## Ti (hcp): share of Ti replaced by Sc for a specified heat capacity at 300 K

Goal: a heat capacity at 300 K of 24.1 J/(K·mol of atoms) for Ti (hcp), within 0.1 J/(K·mol of atoms), set by share of Ti replaced by Sc. All runs are r2SCAN calculations in VASP 6.6.1. Calculations can be set up at 0, 50, 87.5 and 100 % and at no other settings.

At 100 %, the result is 25.1 J/(K·mol of atoms). The first run already used a setting at the end of the range, and its value came out too high. That leaves only the settings on one side of it, so the next run uses 50 %. It gives 24.4 J/(K·mol of atoms). Right direction, too short a step. At 0 % the result is 24.1 J/(K·mol of atoms). The target is met within the tolerance, which ends the search.